This record covers a search among 9 crystals that contain bismuth for a density of 6.47 g/cm³ within 0.04 g/cm³. The density of each candidate was calculated individually, using rVV10 in the unnamed plane-wave code. The table below gives the known mean atomic mass for every candidate.

```
candidate	structure	mean atomic mass (u)
Bi2Se2S	R-3m	121.6
GeBi2Te2Se2	R-3m	129.1
GeBi2Se4	R3m	115.2
In3GeBiTe7	P3m1	126.6
BiSbSe3	C2/m	113.5
Bi4Sb2Te9	C2/m	148.5
Sr2TaBiO6	Pmm2	66.1
BiSb2AsS6	Cm	72.0
InBiTeS2	Pm	103.1
```

Earlier results for crystals that contain bismuth showed that those with a higher mean atomic mass mostly had a higher density. This trend was used to choose the next candidate. The search started with GeBi2Te2Se2, which gave 7.11 g/cm³. With the result too high, the search moved to a lower mean atomic mass: InBiTeS2 (103.1 u), which gave 6.07 g/cm³. A straight line through the last two results put the target at a mean atomic mass of about 113.1 u. Of the remaining candidates, BiSbSe3 came nearest (113.5 u) and gave 6.45 g/cm³. The requirement was met, and no further crystals were examined.